## Selecting from crystals of three elements by formation energy

The aim is to find, among 14 crystals of three elements, one with a formation energy of -2.8960 eV/atom (tolerance 0.1000 eV/atom). Candidates are calculated one by one using MACE-MPA-0+D3(BJ) in MACE 0.3.16.

The table below lists the volume per atom of each candidate, taken from earlier calculations.

| candidate | volume per atom (Å³) |
|---|---|
| GaAlP2 (Pmn2_1) | 20.332 |
| Sb2SeS2 (Pnma) | 25.134 |
| As2Te2S (R3m) | 24.358 |
| MgZnO2 (P-6m2) | 11.275 |
| Zr3HfSe8 (P-4m2) | 23.199 |
| WMoTe4 (P-6m2) | 24.531 |
| SrMg2O3 (Immm) | 12.222 |
| YSc4N5 (Immm) | 11.906 |
| AlGaS3 (C2/m) | 18.782 |
| SrLi4N2 (I4_1/amd) | 13.198 |
| ScAlO3 (R-3c) | 9.431 |
| ScTaO4 (C2/c) | 11.102 |
| YSiTe3 (P-31m) | 32.027 |
| ZrPtS4 (P2/m) | 20.289 |

Earlier results for crystals of three elements show that those with a larger volume per atom mostly have a higher formation energy, and this guided the choice of candidates.

Starting with YSiTe3, the calculated formation energy is -0.7449 eV/atom. The value is above the target, so AlGaS3 is chosen for its smaller volume per atom of 18.782 Å³. Its result is -0.9666 eV/atom. With the result too high, the next choice is ScTaO4, which has a smaller volume per atom (11.102 Å³). The calculation gives -3.3601 eV/atom. Taking the last two results as points on a straight line places the target at a volume per atom near 12.591 Å³. With 12.222 Å³, SrMg2O3 is the nearest remaining candidate. It gives -2.9206 eV/atom. This crystal is therefore the one sought, and the search ends here.